A search was made for the biaxial strain in the (001) plane at which the mean nearest-neighbour distance of SrTiO3 (Imma) equals 2.089 Å to within 0.001 Å, using MACE-MPA-0 as implemented in MACE 0.3.16. Only the settings -2.4, -1.6, -0.8 and 0 % can be examined, as the runs are restricted to these values.

Starting at -2.4 %, the calculation gives 2.081 Å. Because stretching a crystal usually moves its atoms apart, a result that is too low points to the side of the range where -1.6 % lies, and the run at that setting gave 2.090 Å. That result falls within the tolerance, which brought the search to an end.